Which of 10 crystals that contain bismuth has a density of 5.5 g/cm³, within 0.1 g/cm³? We answer this by calculating the density with PET-OMat-S+D3(BJ) in UPET 0.3.1, one candidate after the other.

The table below lists the mean atomic mass of each candidate, which is already known.

```json
[
  {"candidate": "K3BiCl6", "structure": "Fm-3m", "mean atomic mass (u)": 53.9},
  {"candidate": "BiSbSe3", "structure": "Cc", "mean atomic mass (u)": 113.5},
  {"candidate": "BiSbS2I2", "structure": "Pmc2_1", "mean atomic mass (u)": 108.1},
  {"candidate": "BiBr3", "structure": "P-3", "mean atomic mass (u)": 112.2},
  {"candidate": "Bi2TeS2", "structure": "R-3m", "mean atomic mass (u)": 121.9},
  {"candidate": "BiSbTe2S", "structure": "C2/m", "mean atomic mass (u)": 123.6},
  {"candidate": "In2Bi2Te3Se3", "structure": "Cm", "mean atomic mass (u)": 126.7},
  {"candidate": "AlInBiP", "structure": "R3m", "mean atomic mass (u)": 95.4},
  {"candidate": "BiBr3", "structure": "P6_322", "mean atomic mass (u)": 112.2},
  {"candidate": "BiSbS3", "structure": "C2/m", "mean atomic mass (u)": 85.4}
]
```

The search is guided by a trend seen in earlier results for crystals that contain bismuth. Those with a higher mean atomic mass mostly also have a higher density.

1. Our first calculation, for BiSbS2I2, gives a density of 6.1 g/cm³.
2. That is too high, so the next candidate has a lower mean atomic mass: AlInBiP, with 95.4 u. It gives 5.5 g/cm³.

That settles it after two runs: this crystal is the one we were looking for.